The aim is to locate the pressure for which the lattice parameter c of LaInSb (I4_1md) comes to 20.12 Å within 0.03 Å, using SevenNet-l3i5 in SevenNet 0.13.0. The choice is restricted to 0, 0.5, 1, 1.5 and 2 GPa, since those are the only settings at which runs can be made.

Starting at 0 GPa, the calculation yields 20.33 Å. At this point the result is too high. We know that pressure usually shortens the lattice parameters, so the search moves to 1 GPa, and that run gives 19.98 Å. A linear estimate from the last two results points to roughly 0.60 GPa. Running at 0.5 GPa, the nearest setting to that, gives 20.13 Å. The result is within the tolerance, which ends the search after three runs.